I search 8 point defects in crystals that contain selenium for a change in volume per atom of -2.4 % ± 0.1 %, calculating one candidate after another with HSE06 in the unnamed plane-wave code.

For each candidate, the distance to the site's neighbours is already known from earlier calculations:

```
candidate      crystal structure                      defect  mean distance to neighbours (Å)
Mg3Pb4Se4S3                  R3m  Sb-doped, cell of 42 atoms                            2.981
Mg2CdSeS2                 Cmc2_1  Be-doped, cell of 36 atoms                            2.206
Mg2Zn2HgSe5                I-4m2  As-doped, cell of 50 atoms                            2.607
In2CuAgTe2Se2                 C2  Sb-doped, cell of 32 atoms                            2.714
Nb3Se4                    P6_3/m  Te-doped, cell of 42 atoms                            2.824
In2Ag2Se3S                    C2  Ge-doped, cell of 32 atoms                            2.492
Mg2ZnSe2S                 Cmc2_1  Hg-doped, cell of 48 atoms                            2.598
MgSe                    wurtzite                     6.25% S                            2.475
```

For point defects in crystals that contain selenium, earlier results show distance to the site's neighbours and change in volume per atom mostly rising together: a larger distance to the site's neighbours usually means a larger change in volume per atom. I pick candidates accordingly.

The search begins with As-doped Mg2Zn2HgSe5, with a change in volume per atom of 0.3 %. The result is above the target. Next is Be-doped Mg2CdSeS2, whose distance to the site's neighbours is smaller at 2.206 Å. It gives -2.4 %. This crystal fits the requirement. Search complete.